Our aim is to tune the biaxial strain in the (010) plane until the mean nearest-neighbour distance of Nb7MoN8 (Pmm2) equals 2.201 Å within 0.001 Å, with every step computed using PBEsol in VASP. In answering it, we can draw only on calculations at 0, +0.8, +1.6 and +2.4 %, the settings at which runs are possible.

The search opens with a run at +1.6 %, and the result is 2.194 Å. The result up to this point is too low. It is known that stretching a crystal usually moves its atoms apart, so the setting has to be shifted accordingly, and with +2.4 % the calculation gives 2.201 Å. The result is close enough to the target value of 2.201 Å to fall within the tolerance, and the search is complete after two runs.